At which pressure does the minimum direct gap of KNaZn2F6 (Fm-3m) come to 3.51 eV, within 0.01 eV? We answer this with PBE calculations in CP2K. Calculations can be run at 0, 3, 6, 9 and 12 GPa and at no other settings.

Starting at 0 GPa gives 3.44 eV. Result of the first run: too low, at the end of the range of settings. The search therefore continues on the one remaining side, with 3 GPa, which gives 3.50 eV. That lies within tolerance of the target of 3.51 eV. The search ends after two runs.